Selecting from crystals of space group Pm-3m a crystal of given Young's modulus

There are 12 crystals of space group Pm-3m to choose from, and the aim is a Young's modulus of 183.38 GPa, within 4.00 GPa. Each candidate's Young's modulus is computed separately at the CHGNet 0.3.0 level in the chgnet package. For each candidate the mean nearest-neighbour distance has been computed before, and the results are set out here.

| candidate | mean nearest-neighbour distance (Å) |
|---|---|
| Ca3PbO | 2.649 |
| HfRh3B | 2.235 |
| Sr3BiAs | 3.155 |
| KNa3H4 | 2.503 |
| Sr3BiN | 2.844 |
| MgCd3O4 | 2.343 |
| Sr3BiP | 3.121 |
| CeRh3B | 2.297 |
| Pb4TeSe3 | 3.150 |
| LaRh3B | 2.323 |
| Mg3ZnO4 | 2.138 |
| Se | 2.794 |

The choice is guided by earlier results for crystals of space group Pm-3m, in which the Young's modulus is mostly lower where the mean nearest-neighbour distance is larger.

For Sr3BiN, the first crystal calculated, the Young's modulus is 20.85 GPa. The next candidate, HfRh3B, has a smaller mean nearest-neighbour distance, namely 2.235 Å, since the last result was too low. Its value is 115.35 GPa. As the result falls short of the target, the next candidate should have a smaller mean nearest-neighbour distance. Mg3ZnO4, with 2.138 Å, yields 180.78 GPa. As the value lies within the tolerance of the target, this crystal is the one sought, found after three runs.